# On the biaxial strain in the (0001) plane required for a prescribed volume per atom of InMo6S8 (R-3)

For InMo6S8 (R-3), the biaxial strain in the (0001) plane is sought that yields a volume per atom of 17.54 Å³, with a tolerance of 0.03 Å³. Answers are obtained from GFN1-xTB calculations carried out with tblite 0.8.0. The set of settings at which runs were possible comprises -2.25, -1.5, -0.75 and 0 % and no others.

At -0.75 %, the first result is 17.75 Å³.

The current value is too high. As stretching a crystal usually gives it more volume, the appropriate next setting is -1.5 %, for which the calculation returned 17.55 Å³.

This falls within the tolerance, and the search is accordingly concluded.